Here the task was to find, among 11 crystals that contain neodymium, a crystal with a volume per atom of 11.4 Å³ (tolerance 0.6 Å³). We worked through them one by one with MACE-MPA-0 calculations in MACE 0.3.16.

For every candidate the mean atomic mass was on hand from the start, listed in the table below.

```
candidate,mean atomic mass (u)
Nd2HgSiO6 (P4/mmm),61.3
Nd2TiAlO6 (P4/mmm),45.9
NdNiAuSi3 (P-6m2),80.7
Nd2HgGeO6 (P4/mmm),65.8
LaNdAg2O4 (I-4m2),70.4
Nd2AlGaO6 (R-3),48.1
NdAuSn (P6_3mc),153.3
NdTe (rock salt),135.9
Nd2HgSnO6 (P4/mmm),70.4
NdAu2Ge2 (I4/mmm),136.7
Na2LaNdO4 (I-4m2),49.1
```

For crystals that contain neodymium, earlier results suggested that when the mean atomic mass was higher, the volume per atom was mostly larger too. That steered the choice.

We picked Nd2HgSiO6 to start with, and it came out at 13.1 Å³. That was too high, so the next crystal had a lower mean atomic mass. It was Na2LaNdO4, with 49.1 u, and it gave 16.2 Å³. For Na2LaNdO4 the value went the wrong way, which showed that mean atomic mass did not tell the whole story. The search continued. With the result above the target, we chose Nd2TiAlO6, which had a lower mean atomic mass at 45.9 u, and got 11.5 Å³. That matched 11.4 Å³, which made this the crystal we had been after.